## Locating a specified minimum direct gap among single layers

The search covers 8 single layers and stops at one whose minimum direct gap is 2.2 eV, within 0.1 eV. Calculations use TPSS in VASP 6.6.1, one candidate per run.

Values of the mean nearest-neighbour distance, known from earlier calculations, are available for every candidate:

```
candidate  mean nearest-neighbour distance (Å)
Sb2Se3                                    2.85
WTeSe                                     2.61
Sb2S3                                     2.72
GaInS2                                    2.45
Sb2Te3                                    3.04
TiO2                                      1.98
GaInSe2                                   2.58
Ge2Bi2Se5                                 2.85
```

Earlier results for single layers show that those with a larger mean nearest-neighbour distance mostly have a smaller minimum direct gap. The search uses this to choose the next candidate.

The first candidate is Ge2Bi2Se5, with a minimum direct gap of 0.9 eV. To raise the result, the search moves to a smaller mean nearest-neighbour distance, choosing GaInS2 (2.45 Å). Its result is 2.1 eV. The result is close enough to the target, and the search stops at this crystal.